Searching among crystals that contain germanium for a given minimum direct gap

The search concerns 12 crystals that contain germanium. The aim is to find one with a minimum direct gap of 1.437 eV ± 0.200 eV, calculating the candidates one at a time with r2SCAN in VASP 6.6.1. Relaxation of the structures was done separately, with PBEsol, before the present calculations.

Known values of mean atomic mass for the candidates are listed below.

| candidate | mean atomic mass (u) |
|---|---|
| ZrTiGe2O6 (R3m) | 38.03 |
| Ge3PbS4 (Cm) | 69.17 |
| GeO2 (I4_1/amd) | 34.88 |
| SiGe2SnO8 (P3m1) | 35.00 |
| ZrHfGe2O8 (Amm2) | 45.25 |
| Si3Ge4Sn (Amm2) | 61.69 |
| GeC2O6 (C222) | 21.41 |
| GeSe (R3m) | 75.80 |
| Si5GeSnC5 (Cm) | 32.65 |
| GeSiC2 (P3m1) | 31.18 |
| Mg2SiGeO6 (R3) | 24.53 |
| Hf2GeO6 (C222) | 58.40 |

For crystals that contain germanium, earlier results indicate that the minimum direct gap is mostly smaller where the mean atomic mass is higher. This serves as a guide.

The calculation for GeSe, the first candidate, yields 0.341 eV. The value lies below the target. Next comes Ge3PbS4, which has a lower mean atomic mass, namely 69.17 u, and gives 1.350 eV. The target was 1.437 eV. This crystal meets it within the tolerance, so the search stops here.